Calculations with mBJ, run in VASP, are made one candidate at a time to find which of 11 crystals that contain nitrogen reaches an effective hole mass of 0.41 mₑ, within 0.07 mₑ. The crystal structures had been relaxed with PBEsol before these calculations.

Earlier calculations give the band gap for every candidate, as shown in the table.

| candidate | structure | band gap (eV) |
|---|---|---|
| Sc2AlInN4 | R-3m | 2.34 |
| ScAlGaN3 | I4mm | 1.79 |
| ScGaN2 | R-3m | 2.45 |
| InPN2O | Cm | 3.48 |
| YAlN2 | Pmmn | 1.89 |
| Ca12AsP3N4 | Pm | 1.90 |
| Mg2SiSnN4 | I-4 | 3.29 |
| GaBN2 | R3m | 4.07 |
| YSc2AlN4 | P2/m | 1.23 |
| GaInP2N4O2 | P1 | 4.09 |
| YScAl4N6 | Pm | 2.26 |

For crystals that contain nitrogen, earlier results suggest that the band gap and the effective hole mass tend to rise together. Candidates with a larger band gap are therefore expected to have a larger effective hole mass.

1. Calculating YScAl4N6 first gives an effective hole mass of 0.56 mₑ.
2. Since the value is too high, we turn to Ca12AsP3N4, with a smaller band gap of 1.90 eV. The result is 0.58 mₑ.
3. Against expectation, Ca12AsP3N4 gives a value further from the target, so the band gap is only part of the picture. The search continues. To bring the value down, the search moves to a smaller band gap. With 1.79 eV, ScAlGaN3 is chosen, and it gives 0.43 mₑ.

The result is close enough to 0.41 mₑ, so this crystal is the one the search was looking for.